The aim here is to find the biaxial strain in the (0001) plane at which Cd2TeS (P3m1) has a mean nearest-neighbour distance of 2.6019 Å, within 0.0009 Å. The calculations use PBEsol in SIESTA. Keep in mind that results exist only at -0.75, 0, +0.75 and +1.5 %.

A first calculation at +0.75 % comes out at 2.6073 Å.

So far the result is too high. We know that stretching a crystal usually moves its atoms apart, so the search moves to 0 %. That run gives 2.6016 Å.

That result is within the tolerance, which ends the search.

For exactly 2.6019 Å, interpolation between the runs suggests about +0.039 %.